# Maximum zone-centre phonon frequency without LO shift among crystals that contain caesium

The search looked for a maximum zone-centre phonon frequency without LO shift of 178 cm⁻¹, within 30 cm⁻¹, among 14 crystals that contain caesium. Each candidate was calculated in turn in VASP at the r2SCAN level.

Earlier calculations had given the volume per atom for each candidate, listed in the table below.

```
candidate                  volume per atom (Å³)
CsMgSb (P4/nmm)                           36.74
CsH (rock salt)                           32.54
CsCdF3 (cubic perovskite)                 18.07
CsCd4As3 (P4/mmm)                         28.10
Cs3TeF (Pm-3m)                            40.01
CsRbI2 (P-3m1)                            54.77
CsCd4P3 (P4/mmm)                          26.40
CsKBr2 (P-3m1)                            42.01
CsNO (Amm2)                               20.98
CsI (CsCl type)                           49.10
CsHgSb (P6_3/mmc)                         40.84
CsMg4P3 (P4/mmm)                          25.17
CsSeN (Amm2)                              28.39
CsBrO3 (R3m)                              20.07
```

Among crystals that contain caesium, a larger volume per atom had mostly gone with a lower maximum zone-centre phonon frequency without LO shift in earlier results. The choice was guided by this. For the first candidate, CsSeN, the result was 875 cm⁻¹. The value lay above the target, so CsKBr2, with a larger volume per atom (42.01 Å³), followed. It gave 126 cm⁻¹. A linear estimate from the last two results placed the target near a volume per atom of 41.06 Å³. The closest candidate left was CsHgSb, with 40.84 Å³, which gave 117 cm⁻¹. The result for CsHgSb moved away from the target, against the rule of thumb, so the volume per atom was not all that counted. A candidate with a smaller volume per atom was needed because the result was too low. CsMgSb, with 36.74 Å³, gave 256 cm⁻¹. From the last two results, a straight line gave a volume per atom of about 39.04 Å³ for the target. Cs3TeF, at 40.01 Å³, was the nearest remaining crystal and gave 165 cm⁻¹. The result for Cs3TeF, 165 cm⁻¹, met the target, so no further candidates were calculated.